This section describes a search for the biaxial strain in the (001) plane that brings the band gap of Li2TaNbO6 (C2) to 3.66 eV, with a tolerance of 0.01 eV. All runs use LDA in the unnamed code. Runs are possible at the following settings only: -2.25, -1.5, -0.75 and 0 %.

The search is started at 0 %, where 3.70 eV is found. With the first run made at a limit of the range and its value too high, settings on only one side are left for consideration. -0.75 % is selected next. The result is 3.65 eV.

The search therefore ends, the target of 3.66 eV having been reached within the tolerance after two runs. For a result of exactly 3.66 eV, interpolation between the runs gives a setting of approximately -0.600 %.